# Finding the strain along [0001] under uniaxial stress that gives Sc2AlInN4 (R-3m) the wanted maximum zone-centre phonon frequency without LO shift

Task: find the strain along [0001] under uniaxial stress at which the maximum zone-centre phonon frequency without LO shift of Sc2AlInN4 (R-3m) reaches 668 cm⁻¹, within 1 cm⁻¹. Each trial is a PBEsol calculation in VASP 6.6.1. You may choose from -2, -1, 0, +1 and +2 %, and no other settings are possible.

The first run, at 0 %, gives 672 cm⁻¹. At this point the result is too high, but one run cannot show the direction. A second run at +1 % yields 668 cm⁻¹. Since this is within the tolerance, no further runs are needed. In total the search took two runs.